Selection of crystals that contain sodium with a given formation energy

We search 12 crystals that contain sodium for a formation energy of -1.67 eV/atom, within 0.10 eV/atom, calculating one candidate at a time with r2SCAN in the unnamed code. Values of the mean nearest-neighbour distance for all candidates were available from earlier calculations and are collected below.

| candidate | structure | mean nearest-neighbour distance (Å) |
|---|---|---|
| Na2Li | I4/mcm | 3.293 |
| NaLi2TaSe3S | Cm | 2.443 |
| NaSb | rock salt | 3.113 |
| NaCdSi | P4/nmm | 2.864 |
| NaLaPb2O6 | P4/mmm | 2.271 |
| BaNa2SiSe4 | I-42m | 2.558 |
| NaLaHf2O6 | Cmmm | 2.169 |
| NaLiSe2 | P-3m1 | 2.661 |
| NaCa2V3O10 | P4/mmm | 1.939 |
| NaAlGa | P4/nmm | 2.804 |
| Na9Ga4 | Cmcm | 2.891 |
| Na12CuAgAu2O8 | Amm2 | 2.119 |

Since earlier results for crystals that contain sodium mostly pair a larger mean nearest-neighbour distance with a higher formation energy, the candidates are chosen accordingly.

1. The search begins with NaLi2TaSe3S. Its formation energy is -1.21 eV/atom.
2. The result exceeds the target. The next candidate therefore has a smaller mean nearest-neighbour distance: NaLaHf2O6 (2.169 Å), which gives -3.48 eV/atom.
3. From a straight line through the two latest results, the target corresponds to a mean nearest-neighbour distance of roughly 2.387 Å. Among the remaining crystals, NaLaPb2O6 (2.271 Å) is closest. Its result is -1.70 eV/atom.

With a result inside the tolerance, this is the crystal sought, found after three runs.